This search targets an electron affinity of 2.76 eV, within 0.03 eV, for MgSe (wurtzite), varying the thickness of a film with (10-10) faces. All runs use HSE06@PBE in GPAW. The geometries used here had been relaxed with PBEsol. Runs can be performed at 3.7, 7.3, 11 and 14.6 Å, and at no other setting.

Starting at 14.6 Å, the calculation returns 3.31 eV. The first run used the extreme setting at one end of the available range, and its value was already too high. Only settings on one side of it could therefore bring the value down, and the next run used 7.3 Å, which gave 3.25 eV. The last change moved toward the target but fell short, so the next run is at 3.7 Å, further in the same direction. It gives 2.78 eV. The result agrees with the target of 2.76 eV within the tolerance, so no further runs were made.